# Finding the biaxial strain in the (001) plane that gives In2ICl (Amm2) a target minimum direct gap

At which biaxial strain in the (001) plane does the minimum direct gap of In2ICl (Amm2) reach 1.291 eV, within 0.004 eV? Calculations with LDA (VWN) in FLEUR answer this. The geometries come from an earlier relaxation with rVV10. Calculations are available only at the following settings: 0, +1.2, +2.4 and +3.6 %.

A first calculation at 0 % yields 1.207 eV.

Starting at an extreme setting gave a value below the target. The remaining candidates therefore all lie on one side, and +2.4 % is tried next. The result is 1.269 eV.

A straight line through the last two runs reaches the target at about +3.3 %. The nearest available setting is +3.6 %, which gives 1.293 eV.

Here the result meets the tolerance, and the search ends.